The question here is at which pressure the volume per atom of AlGa7N8 (Cm) reaches 11.356 Å³, within 0.030 Å³. We'll answer it with CHGNet 0.3.0 calculations in the chgnet package. We can only run it at 0, 2, 4, 6 and 8 GPa, so those are the settings to pick from.

Starting at 0 GPa, we get 11.552 Å³. We know that pressure lowers the volume per atom. With the current value too high, the sensible next step is 2 GPa, and that gives 11.436 Å³. If you draw a straight line through the last two points, it reaches the target near 3.4 GPa. So we go to 4 GPa, the closest available, and get 11.308 Å³. No available setting hits the target. The results for 2 GPa and 4 GPa, which are next to each other, lie on either side of 11.356 Å³, but both fall outside the tolerance. The closest is 4 GPa, with 11.308 Å³. Linear interpolation between them gives about 3.2 GPa.